The strain along [11-20] under uniaxial stress at which AlBP2 (R3m) reaches a target transverse strain

The aim is to find the strain along [11-20] under uniaxial stress that gives AlBP2 (R3m) a transverse strain of -0.375 %, to within 0.040 %. We run calculations with PBEsol in GPAW to find it. Only the following settings are possible for the runs: -2, -1, +1 and +2 %.

We begin with a run at -2 %. It gives 0.360 %. The value so far is too high. We know that a crystal that is stretched in one direction usually shrinks across it. So the next run used +1 %. It gave -0.185 %. The last two runs give a linear estimate of about +2.0 %. The nearest available setting is +2 %. It gives -0.372 %. So the target of -0.375 % is met within the tolerance. It took three runs.